This search concerned the pressure needed for GeBi2Te2S2 (Imm2) to reach a lattice parameter b of 6.0473 Å, within 0.0100 Å. The lattice parameter b was calculated with r2SCAN+rVV10+SOC, using the unnamed plane-wave code. Only the settings 0, 2, 4 and 6 GPa were available for the runs.

At 6 GPa, the first run gave 5.9122 Å. At this stage the result was too low. It is known that pressure usually shortens the lattice parameters, so the search moved to 4 GPa. There the value was 5.9724 Å. A linear estimate from the last two runs put the target at about 1.5 GPa, so the next run was made at the nearest available setting, 2 GPa. It gave 6.0455 Å. The result lay within the tolerance of the target, so the search for 6.0473 Å was complete after three runs.